Searching crystals of space group P-4m2 for a wanted value of density of states near the Fermi level

The target was a density of states near the Fermi level of 0.492 states/eV per atom, with a tolerance of 0.020 states/eV per atom, and the candidates were 10 crystals of space group P-4m2. Each run used PBEsol in Quantum ESPRESSO and covered a single candidate.

Each candidate's volume per atom had been calculated earlier. The values were as follows.

| candidate | volume per atom (Å³) |
|---|---|
| Li2TaSe2 | 19.8 |
| Ge3Pb | 27.0 |
| Mn4Co2SiGe | 11.0 |
| CsVCuN2 | 16.5 |
| SiPb3 | 35.0 |
| Sr3Zr3In2N2 | 21.8 |
| Y2Mn2S3O3 | 15.6 |
| HfNbO4 | 10.6 |
| TiNbO4 | 10.1 |
| GaSbAs2 | 27.4 |

Earlier data on crystals of space group P-4m2 showed a larger volume per atom mostly paired with a lower density of states near the Fermi level. The next candidate was chosen with this in mind. The first candidate was HfNbO4, whose density of states near the Fermi level came out as 0.650 states/eV per atom. The last value exceeded the target, so CsVCuN2, with its larger volume per atom of 16.5 Å³, was calculated next, giving 0.481 states/eV per atom. The value was close enough to 0.492 states/eV per atom, and the search stopped with this crystal.